## Identifying a crystal among crystals that contain gallium with a required minimum direct gap

This brief records a search among 10 crystals that contain gallium for a minimum direct gap of 1.8 eV (tolerance 0.1 eV). Each candidate is calculated in turn with GPAW at the r2SCAN+D3(BJ) level. The geometries were not optimised in these runs but taken from relaxations performed with PBE+D3(BJ).

The mean atomic mass of each candidate is already known and is listed below.

```
candidate   structure  mean atomic mass (u)
Ga4SeS3          P3m1                 56.76
GaSe           P6_3mc                 74.35
GaTe         P6_3/mmc                 98.66
GaTlS2          P-6m2                 84.56
GaN            P6_3mc                 41.87
Ga4Se3S            Pm                 68.48
GaInSe2            Pm                 85.62
GaS               R3m                 50.89
Ga7InSe4S4         Cm                 65.44
GaInO2            R3m                 54.14
```

Among crystals that contain gallium, a higher mean atomic mass has in earlier results mostly gone together with a smaller minimum direct gap. The search makes use of this tendency.

For the first candidate, GaInSe2, the minimum direct gap comes out as 0.9 eV.

Being too low, the last result points to a lower mean atomic mass. GaInO2, with 54.14 u, is calculated next and gives 0.5 eV.

For GaInO2, the result departs from the target despite the trend, which indicates that factors other than mean atomic mass play a part. The search goes on. Being too low, the last result points to a lower mean atomic mass. GaN, with 41.87 u, is calculated next and gives 1.8 eV.

This candidate satisfies the target within the tolerance, which completes the search after three runs.